### YN (rock salt): the shear strain between [001] and [110] required for a specified band gap

The question addressed here was at which shear strain between [001] and [110] the band gap of YN (rock salt) would equal 1.146 eV to within 0.005 eV. It was answered with mTASK calculations in VASP 6.6.1. Structural relaxation had been carried out beforehand with HSE06, and those structures were used without change. The grid of settings comprised 0, +1.12, +2.25 and +3.38 % only.

The initial setting was +1.12 %, giving 1.211 eV. The result exceeded the target. With only one point available, the direction of change was unknown, and a further run at 0 % gave 1.239 eV. From the last two points, a linear estimate put the target at roughly +3.7 %. The closest setting, +3.38 %, was used next and gave 1.148 eV. This agreed with the target of 1.146 eV within the tolerance, and no more runs were needed after three runs.

All runs described above are listed in the table below in the order in which they were performed.

| strain (%) | band gap (eV) |
|---|---|
| 1.12 | 1.211 |
| 0 | 1.239 |
| 3.38 | 1.148 |